Using CHGNet 0.3.0 in the chgnet package, we look for the biaxial strain in the (001) plane that brings the in-plane stress of BN (zinc blende) to -11.026 GPa, within 1.000 GPa. We can run calculations at -2, -1, +1 and +2 % and at no other settings.

The first run, at +1 %, gives 4.889 GPa. The value so far is too high. Since more stretching needs more tensile stress, the next run moves to -1 %, which gives -4.875 GPa. Drawing a straight line through the last two results puts the target at roughly -2.3 %. We therefore run at -2 %, the closest setting available, and get -11.260 GPa. That is within the tolerance, and the search is complete.

The runs mentioned on this page are tabulated below in the sequence they were done.

```
strain (%)  in-plane stress (GPa)
1                           4.889
-1                         -4.875
-2                        -11.260
```